We look for a crystal among 10 crystals of space group Pmm2 that contain selenium whose band gap is 0.325 eV, to within 0.060 eV. Each candidate is calculated in turn with WC, using FLEUR. Before these calculations, all structures were relaxed with r2SCAN.

Each candidate's mean atomic mass, which is known beforehand, is given below.

| candidate | mean atomic mass (u) |
|---|---|
| MgMnTeSe | 71.45 |
| MgHgTeSe | 107.87 |
| Zn2Cd2Te2SeS | 90.23 |
| CdHgSeS | 106.01 |
| Cd2Hg2Te2SeS | 124.03 |
| MgCdTeSe | 85.82 |
| MgCdSeS | 61.94 |
| MgSnSeS | 63.51 |
| HgSnTeSe | 131.47 |
| MgPbSeS | 85.63 |

Since earlier results for crystals of space group Pmm2 that contain selenium show that a higher mean atomic mass mostly goes with a smaller band gap, the mean atomic mass serves as a guide in this search.

1. We start with MgCdTeSe, which gives 1.059 eV.
2. Since the value is too high, the next candidate is MgHgTeSe, with a higher mean atomic mass of 107.87 u. Its result is 0.351 eV.

The search is complete after two runs, with this crystal as the result.